## Finding the biaxial strain in the (100) plane at which AlB3N4 (P-4m2) reached a chosen phonon-limited electron mobility at 300 K normal to the strained plane

In this example we wanted to know at which biaxial strain in the (100) plane the phonon-limited electron mobility at 300 K normal to the strained plane of AlB3N4 (P-4m2) reached 281.73 cm²/(V s), within 2.00 cm²/(V s). We answered this with PBEsol calculations in Quantum ESPRESSO 7.5. For the mobility, the bands were fitted to HSE06 in VASP, and the electron–phonon couplings come from a GGA in Quantum ESPRESSO. We could only run calculations at -2.25, -1.5, -0.75 and 0 %, so we limited the search to these settings.

At 0 %, the first calculation gave 273.02 cm²/(V s). We had started at one end of the range, and the result there was already too low. Because no setting lay further out on that side, the search could only continue in the other direction. The next run used -0.75 % and returned 282.07 cm²/(V s). That result fell within the tolerance of the target, and we ended the search after two runs. If we interpolated between our runs, exactly 281.73 cm²/(V s) would come at about -0.722 %.